Among 11 crystals that contain carbon, the task is to find one with an elastic constant C44 of 106.0 GPa, within 6.0 GPa. Candidates were run with PBE in the unnamed plane-wave code, one by one. Below, each candidate is listed with its volume per atom as found in earlier calculations.

```
candidate  structure  volume per atom (Å³)
NbC        NiAs type                 11.25
In2CN           R-3m                 13.59
Si5GeC6         P3m1                 10.78
Cr2CN         P4/mmm                  8.66
V2SiC         P4/mmm                 11.79
Si4SnC5        I-4m2                 11.53
TiZnCO           R3m                 12.86
ZrNbCN          P3m1                 11.71
Si2Ge2SnC       P3m1                 20.10
TaSiC2         P-4m2                 12.50
Zr3Ta2C5        R-3m                 12.23
```

Among crystals that contain carbon, a larger volume per atom has mostly gone with a lower elastic constant C44 in earlier results, and the search uses this.

The first candidate is TiZnCO, whose elastic constant C44 comes out at 29.8 GPa. Below the target, so the search turns to a smaller volume per atom. For Cr2CN, with a volume per atom of 8.66 Å³, the result is 105.8 GPa. That settles it. This crystal is the one looked for, after two runs in total.